**Choosing the pressure that gives BiFeO3 (R3c) a wanted volume per atom**

The question here is at which pressure the volume per atom of BiFeO3 (R3c) reaches 11.942 Å³, within 0.050 Å³, and we answer it with PBE calculations in VASP. We're limited here, because the only settings available for a run are 0, 2.5, 5, 7.5 and 10 GPa.

We start at 0 GPa, which gives 12.771 Å³.

The value so far is too high, and since pressure lowers the volume per atom, the next setting to try is 2.5 GPa, which gives 12.457 Å³.

Following a straight line through the last two results lands us near 6.6 GPa. Running at the closest setting, 7.5 GPa, we get 11.953 Å³.

So we have hit the target of 11.942 Å³ within the tolerance, and it took three runs in total.